For 12 crystals that contain aluminium, the effective hole mass is calculated with PBE in CP2K, candidate by candidate, until one reaches 1.36 mₑ within 0.06 mₑ. The following table lists the minimum direct gap for each candidate, taken from earlier calculations.

| candidate | structure | minimum direct gap (eV) |
|---|---|---|
| AlTlH4 | C2/c | 1.4 |
| LuSc2AlO6 | R3 | 4.5 |
| ScAl2N3 | P3m1 | 3.1 |
| YAl2InN4 | P-42m | 1.8 |
| LiAlS2 | Pmmm | 0.8 |
| SrZrAl2O6 | P4/mmm | 2.3 |
| Al2SnO5 | P-1 | 2.4 |
| ScAl2In2N5 | R3m | 1.2 |
| AlB2SbP2 | P3m1 | 0.6 |
| Sc2Al2InN5 | R-3m | 1.7 |
| YAlIn2N4 | Pm | 0.9 |
| TiAl2Ru | F-43m | 0.4 |

The choice of candidate follows a trend from earlier results for crystals that contain aluminium: where the minimum direct gap is larger, the effective hole mass is mostly larger as well. The search starts with AlTlH4, which gives 0.46 mₑ. Since the value is below the target, a crystal with a larger minimum direct gap is chosen next. This is ScAl2N3, at 3.1 eV, and it gives 1.82 mₑ. Drawing a straight line through the last two results places the target near a minimum direct gap of 2.5 eV. Next is Al2SnO5 (2.4 eV), which gives 2.44 mₑ. Against expectation, Al2SnO5 moves the result away from the target. Since minimum direct gap does not account for everything, the search proceeds. Since the value is above the target, a crystal with a smaller minimum direct gap is chosen next. This is YAl2InN4, at 1.8 eV, and it gives 1.38 mₑ. The value meets the target 1.36 mₑ within the tolerance, so this crystal is the result of the search.